**Tuning the minimum direct gap of Li2ZnCdP2 (R3m) by biaxial strain in the (0001) plane**

Task: find the biaxial strain in the (0001) plane at which the minimum direct gap of Li2ZnCdP2 (R3m) reaches 0.82 eV, within 0.01 eV. Calculations with WC in FLEUR answer this. All structures had been relaxed with PBEsol before these calculations. Permitted settings for the runs are -2, -1, 0, +1 and +2 %. Intermediate values are not available.

A first calculation at −2 % yields 0.97 eV.

The first run already used a setting at the end of the range, and its value came out too high. That leaves only the settings on one side of it, so the next run uses −1 %. It gives 0.96 eV.

Right direction, too short a step. At 0 % the result is 0.93 eV.

The trend is correct but the target is not reached. At +2 %: 0.82 eV.

The result lies within the tolerance, and no further runs are needed.